Our task is to find, among 14 crystals that contain tin, a crystal with a density of states near the Fermi level of 0.08 states/eV per atom, within 0.02 states/eV per atom. Each candidate is calculated in turn with PBEsol+D3(BJ), using GPAW. The crystal structures used here had been relaxed beforehand with r2SCAN.

The mean atomic mass of each candidate is known beforehand and is listed below.

| candidate | structure | mean atomic mass (u) |
|---|---|---|
| CuSn2Pb2 | Ccc2 | 143.1 |
| AuSn | P4/mmm | 157.8 |
| AgSn | R-3m | 113.3 |
| Si3Sn6Pb | Cm | 100.4 |
| Zn2CdSnO4 | P3m1 | 53.2 |
| Cu3Sn | Pmmn | 77.3 |
| Cu2AgSn | R3m | 88.4 |
| In2CdSnO6 | P-6m2 | 55.7 |
| CuAgSn | R-3m | 96.7 |
| CaSnPb2 | P4/mmm | 143.3 |
| ZnSn3 | P6_3/mmc | 105.4 |
| AgSn2Pb2 | Ccc2 | 151.9 |
| Li2AuSn | F-43m | 82.4 |
| CuAu3Sn4 | C2/m | 141.2 |

Within crystals that contain tin, earlier results show that a higher density of states near the Fermi level is mostly found together with a higher mean atomic mass, and we let this guide the choice.

We start with CuAu3Sn4, whose density of states near the Fermi level comes out as 0.34 states/eV per atom. Since the result is too high, Li2AuSn comes next. Its mean atomic mass of 82.4 u is lower. The calculation gives 0.25 states/eV per atom. This is too high, so a crystal with a lower mean atomic mass is chosen next: Zn2CdSnO4, with a mean atomic mass of 53.2 u. It gives 0.08 states/eV per atom. This crystal thus meets the target of 0.08 states/eV per atom within the tolerance, and the search is complete after three runs.